Task: find, among 12 crystals of space group I4/mmm, a crystal whose maximum zone-centre phonon frequency without LO shift is 372 cm⁻¹ (tolerance 20 cm⁻¹). Method: PBEsol, program: unnamed code, one candidate per run.

The following table lists the mean nearest-neighbour distance of each candidate, known from earlier calculations.

| candidate | mean nearest-neighbour distance (Å) |
|---|---|
| V2W | 2.610 |
| ZrTi2N3 | 2.085 |
| Ba3In2Cl2O5 | 2.428 |
| Al3Cu | 2.749 |
| HfTa3C4 | 2.233 |
| ThRu2Pb2 | 2.795 |
| ZrTiGe | 2.619 |
| Pd2BC2 | 1.714 |
| Al2NiPt | 2.526 |
| Ta2NbW5 | 2.759 |
| AlFe7 | 2.409 |
| LiCd2P2 | 2.666 |

Within crystals of space group I4/mmm, earlier results show that candidates with a larger mean nearest-neighbour distance mostly have a lower maximum zone-centre phonon frequency without LO shift. The next candidate is chosen accordingly.

The first candidate is Ba3In2Cl2O5. Its maximum zone-centre phonon frequency without LO shift comes out at 692 cm⁻¹. The value is above the target. The next candidate, LiCd2P2, has a larger mean nearest-neighbour distance of 2.666 Å and yields 261 cm⁻¹. Linear estimate: mean nearest-neighbour distance about 2.605 Å. Nearest remaining candidate: V2W, 2.610 Å. Result: 282 cm⁻¹. Since the value is below the target, we move to a smaller mean nearest-neighbour distance and take Al2NiPt, whose mean nearest-neighbour distance is 2.526 Å. The result is 352 cm⁻¹. This is the crystal that was looked for. The search took four runs.